Target: a minimum optical phonon frequency of 126.04 cm⁻¹ for AlCl3 (C2/m), within 0.60 cm⁻¹. The pressure is varied in PBE+D3(BJ) runs with VASP. We can run at 0, 1, 2 and 4 GPa only.

First run at 0 GPa: 113.85 cm⁻¹. The opening run took the outermost setting and fell short of the target. This leaves a single direction open. Moving to 2 GPa gives 122.01 cm⁻¹. The last step went the right way but not far enough, so the next run goes further, to 4 GPa: 126.04 cm⁻¹. That meets the target: at 4 GPa, the result is 126.04 cm⁻¹, after three runs.